# Screening crystals that contain nitrogen by density

Which of 11 crystals that contain nitrogen comes to a density of 5.75 g/cm³, give or take 0.20 g/cm³? To find out, MACE-MPA-0 calculations in MACE are run for one candidate at a time.

The following table lists the candidates with the mean atomic mass of each, taken as known.

\begin{tabular}{lrr}
\hline
candidate & structure & mean atomic mass (u) \\
\hline
ScAlInN3 & P3m1 & 38 \\
MgWN2 & P6\_3/mmc & 59 \\
ScGaPN & I-4m2 & 40 \\
ZrTiMoN3 & Pm & 46 \\
TaWMoN3 & R3 & 84 \\
Hf2Ti2CN & I-4m2 & 80 \\
Ti4CrMoN6 & C2/m & 35 \\
Sr4N2O & I4/mmm & 56 \\
Zr2TaNbN4 & P-6m2 & 64 \\
TaNb4VN6 & P-6 & 57 \\
Al2GaIn3N6 & Cm & 46 \\
\hline
\end{tabular}

Among crystals that contain nitrogen, a higher mean atomic mass has generally gone together with a higher density in earlier results, which helps to decide which candidate to try.

1. The crystal ZrTiMoN3 comes first, and its density turns out to be 7.10 g/cm³.
2. That is too high, so a crystal with a lower mean atomic mass is chosen next: ScAlInN3, whose mean atomic mass is 38 u. It gives 5.76 g/cm³.

This result lies within the tolerance, and the crystal is the one sought.